This part of the data set records a search for the biaxial strain in the (100) plane that brings the density of Al2CoNi (P4/mmm) to 6.15 g/cm³, to within 0.01 g/cm³, using calculations with EAM in LAMMPS 22 Jul 2025. The settings available for runs are -1.2, 0, +1.2 and +2.4 %, and each run uses exactly one of them.

Starting at -1.2 %, the value obtained is 6.21 g/cm³. The result up to here was too high. Given that stretching a crystal usually lowers its density, the appropriate next setting was 0 %, and it gave 6.15 g/cm³. That result lies close enough to the target of 6.15 g/cm³, and no further runs were needed.